Selecting one of the crystals of three elements by its minimum direct gap

Among 12 crystals of three elements, I searched for one whose minimum direct gap equals 1.984 eV to within 0.100 eV, using LDA calculations in CP2K, one candidate at a time.

The following table lists the mean atomic mass of each candidate, which was known before the search.

```
candidate,mean atomic mass (u)
CaSnO3 (R-3),41
Y2In5N7 (R-3m),61
GaInO3 (P6_3/mmc),47
Mg3Zn2O5 (R-3m),28
CdTiO3 (Imma),42
Sc3InN4 (Pm-3m),38
GaInO3 (R-3),47
ZnCd7S8 (P3m1),69
ScGaN2 (R-3m),36
Cd3Br4Cl2 (P-1),81
Cd4Te3S (Cm),108
BiSbS3 (C2/m),85
```

For crystals of three elements, earlier calculations show that the minimum direct gap mostly falls as the mean atomic mass rises: a higher mean atomic mass usually comes with a smaller minimum direct gap. This guided my choice.

Starting with Cd4Te3S, I obtain 0.271 eV. To raise the result, I turned to ZnCd7S8, which has a lower mean atomic mass of 69 u. Its result is 0.962 eV. Because this is too low, I picked GaInO3 (P6_3/mmc) next, with a lower mean atomic mass (47 u). The calculation yields 1.805 eV. The last two results, joined by a straight line, point to a mean atomic mass of about 42 u. Among those left, CdTiO3 is closest, at 42 u. It yields 1.971 eV. With this result, the crystal meets the target value 1.984 eV, and no further candidates were needed.